**Search over pressure for a chosen volume per atom of YScAlN3 (C2/m)**

For YScAlN3 (C2/m), the pressure is varied until the volume per atom reaches 11.33 Å³ within 0.02 Å³. All runs use PET-OMAD-S in UPET. Runs are available only at the following settings: 0, 1.5, 3 and 6 GPa.

At 0 GPa, the first run yields 11.42 Å³. 3 GPa is chosen next because the value is too high and pressure lowers the volume per atom. The calculation returns 11.24 Å³. A straight line through the last two runs reaches the target at about 1.5 GPa. The nearest available setting is 1.5 GPa, which gives 11.33 Å³. That lies within the tolerance, which ends the search.